### Searching among crystals that contain gallium for a target formation energy

For a set of 15 crystals that contain gallium, the task is to find one with a formation energy of −2.55 eV/atom, within 0.09 eV/atom. Candidates are calculated one by one with WC in SIESTA.

Earlier calculations provide the mean nearest-neighbour distance of each candidate, as listed below.

| candidate | mean nearest-neighbour distance (Å) |
|---|---|
| Li3AlGa2O6 (C2/m) | 2.00 |
| GaCu6Sn (P-6m2) | 2.57 |
| Y3GaN4 (R-3m) | 2.35 |
| GaSb (zinc blende) | 2.67 |
| Cs2KGaCl6 (F-43m) | 2.75 |
| GaSb2P3 (P-6m2) | 2.63 |
| Ga2CdS4 (I-4) | 2.34 |
| ScAlGa2O6 (C2/m) | 1.87 |
| GaIn3Sb4 (P-43m) | 2.75 |
| AlGaIn6Sb6P2 (Imm2) | 2.62 |
| AlGa7As5P3 (Cm) | 2.41 |
| Y2GaN3 (I4/mmm) | 2.21 |
| Sc4AlGaIn2N8 (Cm) | 2.18 |
| AlGa2BP2N2 (Pm) | 1.87 |
| GaIn3Sb4 (Pmm2) | 2.76 |

The choice was guided by earlier results for crystals that contain gallium, among which those with a larger mean nearest-neighbour distance mostly also have a higher formation energy.

The first calculation, for AlGa7As5P3, gives −0.36 eV/atom. The result is above the target, so we choose a crystal with a smaller mean nearest-neighbour distance, namely ScAlGa2O6 (1.87 Å). It gives −2.55 eV/atom. This crystal is therefore the one the search was looking for.